Calculations with PBEsol in VASP were used to find the thickness of a film with (11-20) faces giving Zn2Cd2TeS3 (P3m1) an electron affinity of 3.906 eV, within 0.030 eV. The set of settings was fixed in advance at 4, 6.1, 8.1 and 10.1 Å, so runs could be made at these values only.

At 6.1 Å, the first run gave 3.764 eV. Too low so far. One run alone could not show the direction, and a second was made at 4 Å, with 3.384 eV. The wrong way: a run on the other side, at 10.1 Å, gave 3.981 eV. The results at 6.1 Å and 10.1 Å bracketed the target. A run at 8.1 Å, between them, gave 3.896 eV. The result fell within the tolerance, and no further runs were needed.

The following table lists the runs in the order they were made.

```
thickness (Å)  electron affinity (eV)
6.1                             3.764
4                               3.384
10.1                            3.981
8.1                             3.896
```